To find out which biaxial strain in the (0001) plane gives Ga4Te3S (P3m1) a maximum zone-centre phonon frequency without LO shift of 291.8 cm⁻¹, within 0.7 cm⁻¹, we carry out a series of PET-OMat-S+D3(BJ) calculations in UPET. Calculations are available only at the following settings: -3, -2, -1 and 0 %.

At 0 %, the first run gives 287.8 cm⁻¹.
The opening run was placed at the edge of the range of settings. Its result fell short of the target, which leaves only the settings on one side to explore. Moving to -2 % gives 297.7 cm⁻¹.
The last two runs, joined by a straight line, suggest about -0.8 %. We therefore try -1 %, the nearest available setting, which gives 292.3 cm⁻¹.
Since this agrees with 291.8 cm⁻¹ within the tolerance, the search is complete after three runs.

To summarise the procedure, the runs are set out below in the order in which they were carried out.

```
strain (%),"max. phonon at Γ, no LO shift (cm⁻¹)"
0,287.8
-2,297.7
-1,292.3
```